### Screening germanium-doped crystals that contain silicon by substitution energy

Which of 9 germanium-doped crystals that contain silicon has a substitution energy of 0.20 eV, within 0.03 eV? The substitution energy is calculated for one candidate at a time with HSE06 in the unnamed code.

Earlier calculations provide the change in volume per atom of every candidate. The table shows them.

| candidate | crystal structure | defect | change in volume (%) |
|---|---|---|---|
| Mg2Pd3Si | R-3m | Ge-doped, cell of 24 atoms | 0.917 |
| Nb5Si3 | P6_3/mcm | Ge-doped, cell of 32 atoms | 0.424 |
| TiTa2Si2 | P4/mbm | Ge-doped, cell of 30 atoms | 0.468 |
| HfNi2Si2 | I4/mmm | Ge-doped, cell of 45 atoms | 0.450 |
| ZnCu2SiS4 | Pmn2_1 | Ge-doped, cell of 32 atoms | 0.838 |
| Hf3Si2 | P4/mbm | Ge-doped, cell of 30 atoms | 0.360 |
| Nb2WSi3C6 | P3m1 | Ge-doped, cell of 48 atoms | 3.185 |
| CdAg2SiS4 | Pmn2_1 | Ge-doped, cell of 32 atoms | 0.823 |
| Zr5Si3 | P6_3/mcm | Ge-doped, cell of 48 atoms | 0.167 |

Earlier results on germanium-doped crystals that contain silicon give a trend. Where the change in volume per atom is larger, the substitution energy is mostly higher. The choice of candidate follows it. The search starts with Ge-doped CdAg2SiS4. The result is 1.02 eV. The value is too high. So the next pick is Ge-doped Zr5Si3, whose change in volume per atom is smaller, at 0.167 %. It gives 0.01 eV. A linear estimate from the last two results gives a change in volume per atom of about 0.290 %. The nearest remaining candidate is Ge-doped Hf3Si2, with 0.360 %. Its result is 0.22 eV. Its value meets the target of 0.20 eV. This is the crystal that was looked for.